## Nb5Si3 (P6_3/mcm): pressure required for a specified volume per atom

This search looks for the pressure that brings the volume per atom of Nb5Si3 (P6_3/mcm) to 15.801 Å³, to within 0.030 Å³, using PET-OMAD-S calculations in UPET 0.3.1. The set of permitted settings is limited to 0, 2, 4, 6 and 8 GPa.

At 0 GPa, the first run yields 15.991 Å³.

It is known that pressure lowers the volume per atom. As the value so far is too high, 4 GPa is the appropriate next setting. It yields 15.639 Å³.

The linear estimate from the last two runs is about 2.2 GPa. The run at 2 GPa, the closest available setting, gives 15.811 Å³.

The result matches the target 15.801 Å³ within the tolerance, so no further runs are needed.

The following table records every run in the sequence in which it was carried out.

| pressure (GPa) | volume per atom (Å³) |
|---|---|
| 0 | 15.991 |
| 4 | 15.639 |
| 2 | 15.811 |